**Crystals that contain fluorine: search for a prescribed maximum zone-centre phonon frequency without LO shift**

The aim is to identify which of 11 crystals that contain fluorine has a maximum zone-centre phonon frequency without LO shift of 1323 cm⁻¹, within 40 cm⁻¹. The maximum zone-centre phonon frequency without LO shift is calculated for one candidate at a time, using PBEsol in VASP.

Earlier calculations provide the mean nearest-neighbour distance for every candidate, as summarised in the following table.

| candidate | structure | mean nearest-neighbour distance (Å) |
|---|---|---|
| CsAsF6 | R-3 | 1.932 |
| CsTlF2 | P4/mmm | 2.868 |
| TiF2 | fluorite | 2.207 |
| RbMgCuF4 | P4/mmm | 2.153 |
| NaScF4 | R-3m | 2.124 |
| RbBe2BO3F2 | R32 | 1.609 |
| Sr2OF2 | Cmmm | 2.453 |
| Na2MgF4 | I4/mmm | 2.015 |
| IrF3 | R-3c | 2.011 |
| KBe2BO3F2 | R32 | 1.598 |
| BaPbF6 | R-3m | 2.173 |

The selection of candidates is guided by earlier results for crystals that contain fluorine, in which a larger mean nearest-neighbour distance mostly goes with a lower maximum zone-centre phonon frequency without LO shift.

The search begins with CsAsF6. Its maximum zone-centre phonon frequency without LO shift is calculated to be 660 cm⁻¹. Being below the target, this result points to a crystal with a smaller mean nearest-neighbour distance. KBe2BO3F2, whose mean nearest-neighbour distance is 1.598 Å, gives 1298 cm⁻¹. The value agrees with the target of 1323 cm⁻¹ within the tolerance, so this crystal is the one being looked for.